Target: a lattice parameter a of 6.471 Å ± 0.020 Å for HgSe (zinc blende). The setting varied is share of Se replaced by Te, and each run is a PBE calculation in Quantum ESPRESSO. The available settings are limited to 0, 25, 50, 75 and 100 %.

The search begins at 0 %, which yields 6.264 Å. An undershoot at the very first run, which used the outermost setting, leaves a single direction open. Moving one step in that direction, to 50 %, gives 6.469 Å. As this is close enough to the target of 6.471 Å, no further runs were needed.